The question was at which shear strain between [001] and [010] the mean nearest-neighbour distance of Co2Pt2Si3Ge (Pm) comes to 2.3460 Å, within 0.0004 Å. We answered it with optB88-vdW calculations in CP2K. The accessible settings are restricted to 0, +1.8, +3.6 and +5.4 %.

A first calculation at 0 % yielded 2.3479 Å.

The search began at an extreme setting. That run gave a value above the target. All remaining candidates therefore lie on one side. The next run, at +1.8 %, gives 2.3461 Å. This lies within the tolerance of the target value. No further runs are needed.